**Search among crystals of space group P3m1 for a given basal-plane Drude plasma energy**

Target: a basal-plane Drude plasma energy of 3.871 eV, within 0.200 eV, among 11 crystals of space group P3m1. Candidates are run one by one with PBE in GPAW 26.7.0.

Known Fermi velocity of the candidates, from earlier calculations, is listed below.

```
candidate  mean Fermi velocity (×10⁵ m/s)
TiMoC                                1.97
CrMoC                                4.16
AlCuPt                               6.92
NbSiC2                               2.95
ZrWC                                 2.05
TiCrC                                1.75
AlCoPt                               2.89
HfMoC                                2.09
TaNbGe                               4.07
TaWC                                 6.57
AlPtIr                               7.02
```

Earlier results show a pattern for crystals of space group P3m1. Those with a higher Fermi velocity mostly also have a higher basal-plane Drude plasma energy, which guides the next pick.

First: HfMoC, with a basal-plane Drude plasma energy of 2.300 eV. The result falls short, so the search moves to a higher Fermi velocity: CrMoC (4.16 ×10⁵ m/s) yields 5.004 eV. A linear estimate gives a Fermi velocity of about 3.29 ×10⁵ m/s. The closest remaining candidate is NbSiC2, at 2.95 ×10⁵ m/s, with 3.742 eV. This is the crystal the search was for, and no further candidate is checked.